## The minimum direct gap across crystals that contain selenium and the crystal closest to a target

Out of 12 crystals that contain selenium, we want the one with a minimum direct gap of 1.72 eV, within 0.08 eV. Candidates are calculated in turn with HSEsol, using VASP. The crystal structures were relaxed beforehand with r2SCAN, a different method from the one used here. Here is the mean atomic mass of every candidate, which we know beforehand.

| candidate | mean atomic mass (u) |
|---|---|
| In2Se2S (Cm) | 84 |
| Zn3HgSe2S2 (P3m1) | 77 |
| MgCd2Se3 (Cmc2_1) | 81 |
| Cd4SeS3 (Pm) | 78 |
| Mg3Cd2Se2S3 (R3m) | 55 |
| GeSnTeSe (R3m) | 99 |
| Ge4SnTe2Se3 (I4mm) | 90 |
| Cd5Se2S3 (R3m) | 82 |
| MgZn2SeS2 (P3m1) | 50 |
| Cd4Hg2SeS5 (P3m1) | 91 |
| Cd6Te2Se3S (P3m1) | 100 |
| Cd3Te2Se (Imm2) | 112 |

Among crystals that contain selenium, a higher mean atomic mass has mostly gone with a smaller minimum direct gap in earlier results. That guides which candidate we try.

The first candidate is In2Se2S, and its minimum direct gap comes out as 1.12 eV. Below the target, so a lower mean atomic mass is next: Zn3HgSe2S2 with 77 u. Result: 1.67 eV. So this crystal is the one we were looking for.